# Tuning the volume per atom of Fe3Ni (Fm-3m) by pressure

Using LAMMPS with EAM, I determine at which pressure the volume per atom of Fe3Ni (Fm-3m) is 11.078 Å³, to within 0.040 Å³. I can run the calculations only at the following settings: 0, 3, 6, 9 and 12 GPa.

At 12 GPa, the first calculation yields 10.900 Å³.

The result so far is too low. Since pressure lowers the volume per atom, I move to 6 GPa, which gives 11.266 Å³.

Drawing a straight line through the last two runs puts the target at roughly 9.1 GPa. I take 9 GPa, the nearest available, and get 11.075 Å³.

This is within the tolerance, so I stop here.